For Nb2W2Mo (Cm), we want to find the biaxial strain in the (001) plane at which the in-plane stress comes to 5.41 GPa, within 1.00 GPa. We answer this with calculations using PBEsol in SIESTA 5.4.2. To answer this, we work with a short list of settings: -3, -1.5, +1.5 and +3 %. No other settings can be used for the runs.

The first run, at −3 %, gives −10.73 GPa. The value so far is too low. We know that more stretching needs more tensile stress, so the next setting should lie on the side this points to. We try −1.5 %, which gives −5.25 GPa. If we draw a straight line through the last two results, it meets the target at roughly +1.4 %. We take the closest available setting, +1.5 %, and get 5.46 GPa. This is close enough to the target of 5.41 GPa, so the search ends after three runs.